**Search over thickness of a film with (001) faces for a chosen surface energy of CoP (Pnma)**

Goal: find the thickness of a film with (001) faces that brings the surface energy of CoP (Pnma) to 1.929 J/m², give or take 0.007 J/m². Method: PBEsol, code: Quantum ESPRESSO. Calculations can be done at 5.5, 8.2, 10.9 and 13.7 Å, and at no other setting.

Our first setting is 13.7 Å. It gives 1.785 J/m².

With the first run at an end of the range and its value too low, there is just one side left to search. Next in line is 8.2 Å, giving 1.822 J/m².

Right direction, too small a step. So we continue to 5.5 Å and get 1.927 J/m².

The result lies within the tolerance, and we stop the search at this point.

Below is the full list of runs, in the same order as they were made.

```
thickness (Å)  surface energy (J/m²)
13.7                           1.785
8.2                            1.822
5.5                            1.927
```